**A hunt through crystals of three elements for a target shear modulus**

We are looking for a crystal with a shear modulus of 12.23 GPa, within 1.00 GPa, among 10 crystals of three elements. The shear modulus of each candidate is calculated with LDA in SIESTA 5.4.2, one by one. Earlier calculations already give the volume per atom of each candidate, as listed below.

| candidate | structure | volume per atom (Å³) |
|---|---|---|
| Zr2SeS3 | P3m1 | 21.72 |
| Ga2TeS | R-3m | 20.79 |
| GeSeS | P2_1/m | 20.07 |
| Pt2NCl | P-4m2 | 14.65 |
| TiMoS4 | P-6m2 | 17.15 |
| Ga2TeSe | R3m | 26.15 |
| PtTeSe | P3m1 | 21.72 |
| Cd2SO | P4/mmm | 15.78 |
| Hg6TeS5 | P31m | 26.19 |
| ZnGeN2 | R3m | 11.32 |

Previous results give us a rule of thumb for crystals of three elements. When their volume per atom is larger, their shear modulus is mostly lower, and this guides the choice.

Our first calculation, for Pt2NCl, gives 16.75 GPa. That is too high, so the next pick has a larger volume per atom: Cd2SO, at 15.78 Å³. It gives 44.04 GPa. Cd2SO breaks the rule of thumb. Its result lies further from the target, which shows that the volume per atom alone does not decide the outcome. Since the value is too high, we look for a larger volume per atom. Zr2SeS3, at 21.72 Å³, gives 31.04 GPa. The value lies above the target. A crystal with a larger volume per atom should help, so Hg6TeS5 (26.19 Å³) is next, giving 12.22 GPa. This is the crystal we were looking for.